The objective is to find, among 11 crystals with the Heusler structure, a crystal whose density is 8.953 g/cm³ within 0.300 g/cm³. Each candidate is calculated separately with PET-OMat-S in UPET.

The mean atomic masses of the candidates are known beforehand and are tabulated below.

| candidate | mean atomic mass (u) |
|---|---|
| TaAgIr2 | 168 |
| Li2AgSn | 60 |
| Sr2LuIn | 116 |
| ScInPt2 | 137 |
| Ti2NiIr | 87 |
| AlCu2Ru | 64 |
| TaAgRu2 | 123 |
| Mn2AlW | 80 |
| TiAlNi2 | 48 |
| MnAlAu2 | 119 |
| CdNi2Ru | 83 |

Earlier results for crystals with the Heusler structure show that those with a higher mean atomic mass mostly have a higher density. This guides the choice of the next candidate. The initial candidate is TaAgIr2, which gives 17.453 g/cm³. To lower the result, the next crystal has a lower mean atomic mass: Mn2AlW, at 80 u. Its calculation gives 10.337 g/cm³. Drawing a straight line through the two most recent results gives a mean atomic mass of roughly 63 u. Among those left, AlCu2Ru (64 u) is nearest and yields 8.167 g/cm³. After three runs, no untried candidate lies within the expected range of mean atomic mass, which runs from 64 u to 80 u. The nearest value recorded was 8.167 g/cm³, for AlCu2Ru. The search therefore ends here without a result.